For WS2 (P6_3/mmc), the question is which biaxial strain in the (0001) plane gives a band gap of 1.45 eV, to within 0.01 eV. It is answered with HSE06 calculations in PySCF. The crystal structures had been relaxed beforehand with PBE+D3(BJ). Calculations are restricted to -2, -1, 0, +1 and +2 %, with no values in between.

A first run at 0 % yields 1.42 eV. The value is too low. With only one run the direction is unknown, so a second run follows at +2 %, giving 1.26 eV. The last step increased the distance from the target. A run at -2 %, on the other side, gives 1.45 eV. That meets the target of 1.45 eV within the tolerance, and the search stops after three runs.